## Adjustment of pressure to reach the required lattice parameter a of Li2Ag4O3 (P-3m1)

At which pressure does the lattice parameter a of Li2Ag4O3 (P-3m1) come to 3.015 Å, within 0.004 Å? Calculations with PBEsol in SIESTA answer this. The set of permitted settings is 0, 2, 4, 6 and 8 GPa. Runs outside this set are not possible.

A first calculation at 0 GPa returns 3.099 Å. The current value is too high. Since pressure usually shortens the lattice parameters, the next run uses 2 GPa. It gives 3.078 Å. The last two runs, joined by a straight line, give an estimate of about 8.0 GPa. The next run is at 8 GPa, the nearest setting available, and gives 3.015 Å. This satisfies the tolerance, so no further runs are needed. Total: three runs.